The question here is the pressure at which CdGeAs4P2 (P-6m2) attains a lattice parameter c of 12.7418 Å, within 0.0200 Å, and it is answered by calculations with PET-OMAD-S in UPET. Runs could be performed at 0, 3, 6 and 12 GPa and at no other settings.

At 0 GPa, the first run yields 13.1040 Å.

Here the value was too high, and pressure usually shortens the lattice parameters. The next setting chosen on that basis was 3 GPa, giving 12.9895 Å.

By a linear estimate from the last two runs, the target lies at about 9.5 GPa. At 12 GPa, the nearest setting available, the value is 12.7370 Å.

That result is within the tolerance, and no further runs were needed.